Picking a crystal by its band gap from among crystals that contain cadmium

My aim was a crystal with a band gap of 1.81 eV, within 0.10 eV, chosen from 14 crystals that contain cadmium. I calculated each candidate's band gap in turn with LDA in CP2K. I started from earlier calculations, which provide the mean nearest-neighbour distance of every candidate, as listed below.

<table>
<tr><th>candidate</th><th>structure</th><th>mean nearest-neighbour distance (Å)</th></tr>
<tr><td>MgCdCl4</td><td>P2/c</td><td>2.527</td></tr>
<tr><td>Cd2TeS</td><td>Cm</td><td>2.582</td></tr>
<tr><td>CdSe3N</td><td>C2/m</td><td>2.050</td></tr>
<tr><td>CaCd</td><td>CsCl type</td><td>3.223</td></tr>
<tr><td>Cd3Hg3Te5Se</td><td>P3m1</td><td>2.755</td></tr>
<tr><td>Cd4TeSe2S</td><td>Cm</td><td>2.589</td></tr>
<tr><td>Cd2AsI</td><td>P3m1</td><td>2.646</td></tr>
<tr><td>CdSn3O4</td><td>C2/m</td><td>2.170</td></tr>
<tr><td>CdBiS2Cl</td><td>Pnma</td><td>2.590</td></tr>
<tr><td>La2CdS4</td><td>spinel</td><td>2.655</td></tr>
<tr><td>K2CdSe2O6</td><td>R-3m</td><td>1.947</td></tr>
<tr><td>Mg5CdO6</td><td>Cm</td><td>1.977</td></tr>
<tr><td>Zn2CdS3</td><td>I-4m2</td><td>2.340</td></tr>
<tr><td>Zn3Cd2Se5</td><td>R3m</td><td>2.458</td></tr>
</table>

For crystals that contain cadmium, earlier results show a clear tendency: a larger mean nearest-neighbour distance mostly comes with a smaller band gap. I let this guide the choice.

The first candidate is CdSe3N, and its band gap comes out as 0.00 eV. The value is too low, so the next candidate has a smaller mean nearest-neighbour distance: K2CdSe2O6, at 1.947 Å, giving 3.76 eV. Drawing a straight line through the last two results, I expect the target near a mean nearest-neighbour distance of 2.000 Å. The closest candidate left is Mg5CdO6, at 1.977 Å, which gives 1.77 eV. That meets the target of 1.81 eV, so this crystal is the one.